Which of 9 crystals of space group F-43m has a maximum zone-centre phonon frequency without LO shift of 260 cm⁻¹, to within 8 cm⁻¹? Each candidate is calculated in turn with rev-vdW-DF2 in CP2K.

Each candidate's mean atomic mass is available beforehand and is given in the table.

<table>
<tr><th>candidate</th><th>mean atomic mass (u)</th></tr>
<tr><td>Li2GaRh</td><td>46.63</td></tr>
<tr><td>CsRbYTlCl6</td><td>72.44</td></tr>
<tr><td>CsRbTlBiCl6</td><td>84.44</td></tr>
<tr><td>ZnPt2Sn</td><td>143.56</td></tr>
<tr><td>TaW2Mo</td><td>161.15</td></tr>
<tr><td>CsRbTlSbCl6</td><td>75.72</td></tr>
<tr><td>Li2ZnIr</td><td>67.87</td></tr>
<tr><td>TaNbW2</td><td>160.38</td></tr>
<tr><td>Li2AlAg</td><td>37.18</td></tr>
</table>

For crystals of space group F-43m, previous results suggest that the maximum zone-centre phonon frequency without LO shift is mostly lower when the mean atomic mass is higher, and the candidates are chosen with this in mind.

Starting with TaNbW2, the result is 235 cm⁻¹. Since this lies below the target, the next candidate is ZnPt2Sn, with a lower mean atomic mass of 143.56 u. It gives 148 cm⁻¹. For ZnPt2Sn the result moves away from the target, which shows that the mean atomic mass does not decide everything. As the result is too low, the search moves to a lower mean atomic mass, choosing CsRbTlBiCl6 (84.44 u). This gives 262 cm⁻¹. This is the crystal that matches 260 cm⁻¹, so the search finishes here.